Among 8 crystals of space group P3m1, the aim is a transverse speed of sound of 2.22 km/s within 0.09 km/s. Candidates are calculated one after another with MACE-MPA-0 in MACE.

For each candidate, the table gives the known mean atomic mass.

| candidate | mean atomic mass (u) |
|---|---|
| TiNb4CN4 | 48.75 |
| TiNb3SiC3 | 48.84 |
| Zn3HgSe2S2 | 77.35 |
| Mg2Zn2SeS3 | 44.32 |
| TiNbMo2N4 | 48.59 |
| Mg8Hg4Te7Se4S | 93.25 |
| AlCuO2 | 30.63 |
| Zn3Te2Se | 88.39 |

Since earlier results for crystals of space group P3m1 show a lower transverse speed of sound mostly where the mean atomic mass is higher, the candidates are chosen with this in mind.

The search begins with Mg8Hg4Te7Se4S, which gives 1.71 km/s. Since the result is too low, the next candidate has a lower mean atomic mass. Zn3HgSe2S2, with 77.35 u, gives 2.11 km/s. This is too low, so a crystal with a lower mean atomic mass comes next: TiNb3SiC3, whose mean atomic mass is 48.84 u. It gives 4.28 km/s. Search outcome: the results so far and the rule guiding the search indicate that the wanted crystal should have a mean atomic mass between 48.84 u and 77.35 u. None of the untried candidates falls in that range. The closest value found was that of Zn3HgSe2S2, at 2.11 km/s, after three runs.